Which of 13 crystals of space group P321 has a maximum zone-centre phonon frequency without LO shift of 927.31 cm⁻¹, within 30.00 cm⁻¹? I calculated the maximum zone-centre phonon frequency without LO shift for one candidate at a time, using MACE-MPA-0 in MACE 0.3.16.

Below is the mean nearest-neighbour distance of each candidate, taken from earlier calculations.

| candidate | mean nearest-neighbour distance (Å) |
|---|---|
| Ta5W5N12 | 2.083 |
| Ta5Nb5N12 | 2.136 |
| Ta5NbFe2S12 | 2.371 |
| HfGeO4 | 1.836 |
| Ta5Cr5N12 | 2.050 |
| TiNbN2 | 2.046 |
| NbVN2 | 2.002 |
| TiSiO4 | 1.707 |
| SnCO4 | 1.622 |
| NbMoN2 | 2.038 |
| SnSiO4 | 1.758 |
| SiCO4 | 1.484 |
| Ta5V5N12 | 2.048 |

Among crystals of space group P321, a larger mean nearest-neighbour distance has mostly gone with a lower maximum zone-centre phonon frequency without LO shift in earlier results. That guided the choice here.

NbMoN2 comes first. The calculation gives 538.47 cm⁻¹. Below the target. TiSiO4 has a smaller mean nearest-neighbour distance, 1.707 Å, and gives 1126.06 cm⁻¹. A linear estimate through the last two results puts the mean nearest-neighbour distance at about 1.819 Å. The nearest remaining crystal, HfGeO4 at 1.836 Å, gives 912.44 cm⁻¹. This is the crystal I was looking for, so the search ends here.